Crystals that contain niobium screened for a given heat capacity at 300 K

Among 13 crystals that contain niobium, one with a heat capacity at 300 K of 24.7 J/(K·mol of atoms), within 0.2 J/(K·mol of atoms), was sought. Each candidate was calculated in turn with r2SCAN in VASP. For all candidates the mean atomic mass was known in advance:

```
candidate	structure	mean atomic mass (u)
NbPtSi	Pnma	105.4
NbW	Fd-3m	138.4
Ba2TiNbO6	Fm-3m	51.1
NbSi	Cmcm	60.5
NbGaO4	P2/c	37.8
BaSrNbAlO6	F-43m	44.1
NbAl	Cmmm	59.9
NbAlO4	P2/c	30.6
NbPt	Pmma	144.0
NbMo	Cmmm	94.4
Ba2NbAlO6	Fm-3m	49.1
ScNbO4	P2/c	33.6
NbInO4	P2/c	45.3
```

The choice was guided by earlier results for crystals that contain niobium, in which a higher mean atomic mass mostly went with a higher heat capacity at 300 K.

The first candidate was NbGaO4, with a heat capacity at 300 K of 18.5 J/(K·mol of atoms). Since the value fell short of the target, NbW, with its higher mean atomic mass of 138.4 u, was taken next, giving 24.1 J/(K·mol of atoms). The result was too low. Next came NbPt, with a higher mean atomic mass of 144.0 u, which gave 24.8 J/(K·mol of atoms). The crystal sought had been found, after three runs.